# The volume per atom of NaInO2 (R-3m) as a function of strain along [0001] under uniaxial stress

To pin down the strain along [0001] under uniaxial stress at which NaInO2 (R-3m) had a volume per atom of 12.415 Å³, within 0.007 Å³, a series of PBEsol runs was made in VASP. Only a fixed set of settings was available for the simulations: -0.5, 0, +0.5 and +1 %.

At 0 %, the starting point, the result was 12.456 Å³. The value so far was too high. Since stretching a crystal usually gives it more volume, the next run used −0.5 %, which gave 12.413 Å³. The value was within the tolerance of the target, which ended the search after two runs. Interpolating between the runs, exactly 12.415 Å³ would have been reached at about −0.477 %.